We search 9 crystals that contain indium for a band gap of 2.1 eV, with a tolerance of 0.1 eV, calculating one candidate at a time with PBEsol in the unnamed code. The table below lists the volume per atom of every candidate, taken from earlier calculations.

| candidate | volume per atom (Å³) |
|---|---|
| Al3InN4 (Pm) | 11.61 |
| GaInP2 (Ima2) | 22.68 |
| InSe (rock salt) | 24.50 |
| In2Si2O7 (C2/m) | 12.02 |
| AlIn7N8 (P3m1) | 14.74 |
| TlInTe2 (I4/mcm) | 31.48 |
| InSb (P3_121) | 30.44 |
| In8SbAs7 (F-43m) | 28.97 |
| In2O3 (Ia-3) | 13.12 |

Earlier results for crystals that contain indium show that those with a larger volume per atom mostly have a smaller band gap, and we use this to guide the choice. The first candidate is In2O3, whose band gap comes out at 1.0 eV. Since the value is too low, we try Al3InN4, whose volume per atom is smaller at 11.61 Å³. The result is 2.1 eV. This is the crystal we were looking for, so the search stops here.